Among 10 crystals of space group R3m that contain chlorine, the aim is to find one with an elastic constant C12 of 24.7 GPa, within 1.0 GPa. The elastic constant C12 is calculated with PET-OMAD-S in UPET 0.3.1, one candidate at a time. The starting point is the mean nearest-neighbour distance of each candidate, taken from earlier calculations. The table lists them.

```
candidate   mean nearest-neighbour distance (Å)
CsLaAsCl                                   3.11
CuRh2N2Cl2                                 2.06
Cd2PCl                                     2.52
Cd2AsCl                                    2.60
ZnCdAsCl                                   2.50
SrCaNCl                                    2.60
KLaAsCl                                    3.04
CsGeCl3                                    2.68
LaTlAsCl                                   2.96
RbLaAsCl                                   3.07
```

Earlier results for crystals of space group R3m that contain chlorine show that the mean nearest-neighbour distance and the elastic constant C12 mostly move in opposite directions. This trend guides the choice of candidates.

CuRh2N2Cl2 is calculated first. The result is 91.7 GPa. Since the result is too high, a candidate with a larger mean nearest-neighbour distance is chosen. KLaAsCl has a mean nearest-neighbour distance of 3.04 Å and gives 24.7 GPa. This crystal is therefore the one sought, and the search ends.